## Selection by effective electron mass among crystals that contain selenium

Which of 8 crystals that contain selenium has an effective electron mass of 0.139 mₑ, within 0.004 mₑ? The effective electron mass is calculated with PBE+D4 in CP2K 2026.2, one candidate at a time. The crystal structures were relaxed beforehand with PBE+D3(BJ). Values of minimum direct gap for the candidates, taken from earlier calculations:

| candidate | structure | minimum direct gap (eV) |
|---|---|---|
| Sb2SeSI2 | Pmn2_1 | 1.47 |
| In3Se2S | Cm | 0.42 |
| GaIn3Se3S | P3m1 | 0.46 |
| Ga4TeSe3 | P3m1 | 0.41 |
| As4Se3S3 | Cm | 0.87 |
| GaIn3Se4 | Cm | 0.32 |
| Ga3InSe2S2 | P3m1 | 0.93 |
| GaInSeS | R3m | 0.56 |

The choice is guided by earlier results for crystals that contain selenium: where the minimum direct gap is larger, the effective electron mass is mostly larger as well. GaInSeS comes first and gives 0.126 mₑ. This is too low, so a crystal with a larger minimum direct gap comes next: Ga3InSe2S2, with 0.93 eV. It gives 0.138 mₑ. The value falls inside the tolerance, so the search stops with this crystal.